The task is to find the strain along [001] under uniaxial stress at which Cs2MgH2F2 (I4/mmm) has a band gap of 3.720 eV, to within 0.008 eV. The calculations use PBEsol in FLEUR MaX-R8.1. Keep in mind that runs exist only for -3, -1.5, 0, +1.5 and +3 %, so the answer must be one of these settings.

A first calculation at 0 % yields 3.632 eV. That lies too low. To learn which way the value moves, a second run is made at −1.5 %. It gives 3.675 eV. A linear estimate from the last two results puts the target near −3.1 %. We run the closest available setting, −3 %, and obtain 3.719 eV. That result is close enough to the target of 3.720 eV, and no further runs are needed.